Screening crystals that contain sodium for a specified formation energy

The search covers 9 crystals that contain sodium, of which one with a formation energy of -1.5986 eV/atom, to within 0.0500 eV/atom, is required. Each candidate is calculated individually with PBE in the unnamed plane-wave code. Earlier calculations provide the volume per atom for every candidate, as given in the following table.

```json
[
  {"candidate": "Na3Hg2", "structure": "P4/mbm", "volume per atom (Å³)": 29.4},
  {"candidate": "NaLiSb2Se4", "structure": "P2_1/m", "volume per atom (Å³)": 25.9},
  {"candidate": "Na2LiTlTe3", "structure": "P4/mmm", "volume per atom (Å³)": 34.4},
  {"candidate": "Na12In2CuAgO8", "structure": "Amm2", "volume per atom (Å³)": 18.6},
  {"candidate": "NaLaRu2O6", "structure": "Fm-3m", "volume per atom (Å³)": 12.1},
  {"candidate": "Na4Zn4AsP3", "structure": "P-43m", "volume per atom (Å³)": 19.8},
  {"candidate": "Na4Mg2CS2", "structure": "P4/mmm", "volume per atom (Å³)": 20.7},
  {"candidate": "Na4ZnTe2Cl2", "structure": "I4/mmm", "volume per atom (Å³)": 28.5},
  {"candidate": "NaLiH4Cl2O2", "structure": "Cmcm", "volume per atom (Å³)": 13.1}
]
```

Among crystals that contain sodium, a larger volume per atom has in earlier results mostly gone together with a higher formation energy. The search draws on this tendency. The first candidate is Na2LiTlTe3, for which the formation energy comes out as -0.5030 eV/atom. Being too high, this value points to a crystal with a smaller volume per atom. Na12In2CuAgO8, with 18.6 Å³, is calculated next and gives -1.0485 eV/atom. The result lies above the target. A candidate with a smaller volume per atom is therefore selected, namely NaLaRu2O6, at 12.1 Å³, and its calculation yields -1.6069 eV/atom. The result matches the target of -1.5986 eV/atom, so this crystal is the one sought.